Sought is a crystal among 14 crystals that contain antimony whose mean nearest-neighbour distance lies within 0.03 Å of 2.66 Å. Calculations use PBEsol in VASP 6.6.1, one candidate after another. Known in advance is the mean atomic mass of every candidate:

| candidate | structure | mean atomic mass (u) |
|---|---|---|
| SrCaMg4Sb4 | C2/m | 71.2 |
| GaSb2As3 | Imm2 | 89.7 |
| Cu2Sb | P4/nmm | 83.0 |
| GaInSbN | Pmn2_1 | 80.1 |
| ZnIn2SnSb4 | Pmm2 | 112.6 |
| MgZnBiSbN4 | I-4m2 | 59.6 |
| Sb4Te5Se | C2/m | 120.4 |
| Ga3SbAs4 | P3m1 | 78.8 |
| Ge2Sb2Te3SeS | Cm | 98.1 |
| CuSbTe2 | P-4m2 | 110.1 |
| LaRu4Sb12 | Im-3 | 117.9 |
| Lu3ScSb4 | Pm-3m | 132.1 |
| Pd3Sb4 | C2/m | 115.2 |
| B3SbN4 | P-43m | 26.3 |

Guide for the choice: in earlier results for crystals that contain antimony, the mean nearest-neighbour distance is mostly larger where the mean atomic mass is higher.

1. Candidate one, B3SbN4, has a mean nearest-neighbour distance of 1.73 Å.
2. Too low. Next is CuSbTe2, chosen for its higher mean atomic mass of 110.1 u, and it gives 2.66 Å.

Here the crystal meets the target of 2.66 Å, and no further candidates need checking.